Calculations with PBEsol in Quantum ESPRESSO determine the pressure at which the basal-plane Drude plasma energy of TiCu (P4/nmm) comes to 4.733 eV, within 0.002 eV. Runs are available only at 0, 1.5, 3, 4.5 and 6 GPa.

The run at 0 GPa comes first and gives 4.686 eV.

With the extreme setting, the first result was too low. The search therefore continued on the one remaining side with 1.5 GPa, which gave 4.733 eV. This meets the target of 4.733 eV within the tolerance, and the search stops after two runs.